The task is to find which of 9 crystals of three elements has a minimum direct gap of 0.7 eV, to within 0.1 eV. We work through the candidates one by one. The calculations use PBEsol in VASP 6.6.1. Below is the volume per atom of each candidate. These numbers are from earlier calculations.

| candidate | structure | volume per atom (Å³) |
|---|---|---|
| Li2ZrF6 | P-31m | 11.01 |
| ZrZnO3 | R3c | 11.61 |
| ZnCd3S4 | P3m1 | 23.38 |
| Cs3AuTe | P6_3/mmc | 60.57 |
| HfTiO4 | I4_1/a | 10.43 |
| LaAlO3 | P2_1/m | 13.87 |
| MgSiSb2 | I-42d | 30.00 |
| LuH3O3 | P6_3 | 8.00 |
| BaPI | Cc | 34.85 |

Among crystals of three elements, a larger volume per atom mostly goes with a smaller minimum direct gap. This is known from earlier results. It guided my choice.

1. For LaAlO3, the first candidate, we get 4.3 eV.
2. The result is above the target. The next candidate should have a larger volume per atom. We choose BaPI, at 34.85 Å³. It gives 0.2 eV.
3. From the last two results, a straight line suggests a volume per atom near 32.29 Å³. We take MgSiSb2, whose volume per atom is 30.00 Å³. The result is 0.9 eV.

The closest result was MgSiSb2's, at 0.9 eV. It is still outside the range where the wanted crystal should be. That range is 30.00 Å³ to 34.85 Å³ for the volume per atom, based on the results so far and the search rule. No untried candidate falls inside it, so the search ends here.